Setting the biaxial strain in the (001) plane to match a wanted band gap for Si2N2O (Cmc2_1)

Goal of this workflow: a band gap of 5.30 eV (within 0.01 eV) for Si2N2O (Cmc2_1), reached by adjusting the biaxial strain in the (001) plane. Each run is a PBEsol calculation in GPAW 26.7.0. The set of settings that can be run is fixed to -4.5, -3, -1.5 and 0 %.

Our first setting is 0 %, which gives 4.93 eV.

With the first run at the end of the range already too low, every remaining candidate lies on one side. The workflow picks −1.5 % and obtains 5.16 eV.

The last two results, joined by a straight line, point to about −2.4 %. Running at the nearest available setting, −3 %, gives 5.31 eV.

That is close enough to 5.30 eV, and the search ends after three runs.